The strain along [100] under uniaxial stress that gives W3Mo5 (Cmm2) a chosen volume per atom

The question here is at which strain along [100] under uniaxial stress the volume per atom of W3Mo5 (Cmm2) reaches 15.836 Å³, within 0.010 Å³. It is answered with EAM calculations in LAMMPS 22 Jul 2025. For this question the available runs cover 0, +1.2, +2.4 and +3.6 % only.

The first run, at 0 %, gives 15.755 Å³. So far the result is too low. It is known that stretching a crystal usually gives it more volume, so +2.4 % is the natural next step, and it gives 15.923 Å³. By a linear estimate from the last two runs, the target should lie near +1.2 %. Using the closest available setting, +1.2 %, gives 15.839 Å³. This meets the target of 15.836 Å³ within the tolerance, and the search is complete.